What biaxial strain in the (0001) plane gives Zr2Rh3Mo (R-3m) the density of states near the Fermi level we are after

To find the biaxial strain in the (0001) plane at which Zr2Rh3Mo (R-3m) has a density of states near the Fermi level of 1.03 states/eV per atom (within 0.01 states/eV per atom), I did a series of PBE runs with Quantum ESPRESSO 7.5. The calculations can only be run at -3, -1.5, 0, +1.5 and +3 %.

The first run, at 0 %, gave 0.90 states/eV per atom.

Too low, then, though from one point there's no telling which way to go. I therefore did a second run at +1.5 %, which came out at 0.96 states/eV per atom.

Fitting a straight line to the last two runs points to about +3.3 %. The run at +3 %, as close to that as the settings allow, gave 1.02 states/eV per atom.

That falls within the tolerance, so no further runs were needed.